The question addressed was which of 11 crystals that contain lanthanum would have a volume per atom of 33.393 Å³ with a tolerance of 0.700 Å³. Calculations with rev-vdW-DF2 in VASP were performed on one candidate at a time.

The mean atomic mass of each candidate was already known and is listed in the following table.

| candidate | structure | mean atomic mass (u) |
|---|---|---|
| LaAgNCl | R3m | 74.06 |
| La2GeCl2 | R-3m | 84.27 |
| LaMnO3 | cubic perovskite | 48.37 |
| LaNi2As2 | I4/mmm | 81.23 |
| LaAl3Hg | I4mm | 84.09 |
| LaAl3Pd | I4mm | 65.26 |
| LaNi2Si2 | I4/mmm | 62.49 |
| La2GeI2 | R-3m | 120.85 |
| LaCd | CsCl type | 125.66 |
| LaTeCl | P6_3mc | 100.65 |
| La2AlAuSe5 | P3m1 | 99.63 |

The choice of candidates was guided by earlier results for crystals that contain lanthanum, in which the volume per atom was mostly larger where the mean atomic mass was higher.

The search began with LaNi2Si2, which gave a volume per atom of 16.245 Å³. The value lay below the target, so the search moved to a higher mean atomic mass. For La2GeI2, with 120.85 u, the calculation gave 37.090 Å³. The value lay above the target, so the search moved to a lower mean atomic mass. For LaTeCl, with 100.65 u, the calculation gave 33.220 Å³. With this result the search was complete, as the crystal met the target.